The task is to find the share of S replaced by O for which the formation energy of Lu2S3 (R-3c) equals −3.59 eV/atom, allowing 0.08 eV/atom. Runs are done with PBEsol in the unnamed plane-wave code. The available settings are 0, 16.7, 66.7, 83.3 and 100 %. No runs are possible between or beyond them.

Starting at 83.3 % gives −3.24 eV/atom. That is above the target. With only one point the direction is unclear, so a second run at 16.7 %, giving −2.23 eV/atom. The value moved the wrong way. Switched to the opposite side, 100 %, which gives −3.57 eV/atom. That meets the target of −3.59 eV/atom within tolerance. No further runs needed.